To identify which of 12 crystals of space group P4/mmm has a Debye temperature of 418.0 K within 10.0 K, we calculate the candidates one at a time with PBEsol in the unnamed plane-wave code.

The table below lists the mean atomic mass of each candidate, which is known beforehand.

| candidate | mean atomic mass (u) |
|---|---|
| Al2PtW | 108.2 |
| InAuSn2 | 137.3 |
| Ca2AsH | 39.0 |
| TaCrC2 | 64.2 |
| Ba2ZrPbO6 | 66.9 |
| HfSF2 | 62.1 |
| Ba2TaAlO6 | 57.9 |
| Zr2TiNbN4 | 47.4 |
| Ti3Ni2Mo | 59.5 |
| Al6Ni3PtRu2 | 61.3 |
| Ti2CoW | 84.6 |
| TaNbMo2 | 116.4 |

We rely on earlier results for crystals of space group P4/mmm, in which a higher mean atomic mass mostly accompanies a lower Debye temperature, to select among the candidates.

For Ti3Ni2Mo, the first candidate, we obtain a Debye temperature of 367.6 K. Being below the target, this points to a crystal with a lower mean atomic mass, and Zr2TiNbN4, at 47.4 u, yields 717.9 K. A linear estimate from the last two points suggests a mean atomic mass near 57.8 u. The closest remaining candidate is Ba2TaAlO6, at 57.9 u, giving 549.4 K. Search terminated without result. From the results so far and the search rule, the sought crystal should have a mean atomic mass between 57.9 u and 59.5 u. None of the untried candidates falls in this interval. Closest value obtained: 367.6 K, for Ti3Ni2Mo.